### Finding a given minimum direct gap among crystals that contain indium

Goal: a minimum direct gap of 1.983 eV, within 0.050 eV, among 12 crystals that contain indium. Method LDA, program FLEUR, one crystal per run. Input structures: relaxed with PBEsol.

Candidates with their known mean atomic mass:

```
candidate	structure	mean atomic mass (u)
YScIn2N4	R3m	52.4
MgAlInO4	R3m	32.9
AlIn2P3	P3m1	58.3
YScIn2N4	R-3m	52.4
Sc5InN6	C2/m	35.3
AlIn3N4	R-3m	53.4
AlInAsP	Pmm2	61.9
ScInO3	P3m1	41.6
AlInP2	P3m1	50.9
ScIn3N4	Pm-3m	55.7
Sc2InN3	P-3m1	41.1
YScAl2In2N6	P3m1	41.8
```

Previous results for crystals that contain indium: higher mean atomic mass, mostly smaller minimum direct gap. Used to order the candidates.

Run 1, MgAlInO4: minimum direct gap 2.803 eV.

Above target, so higher mean atomic mass next: YScAl2In2N6, mean atomic mass 41.8 u, gives 1.850 eV.

From the last two results, linearly, target at mean atomic mass ≈ 40.6 u. Sc2InN3 comes closest with 41.1 u and gives 2.014 eV.

Accepted as the crystal looked for. Total: three runs.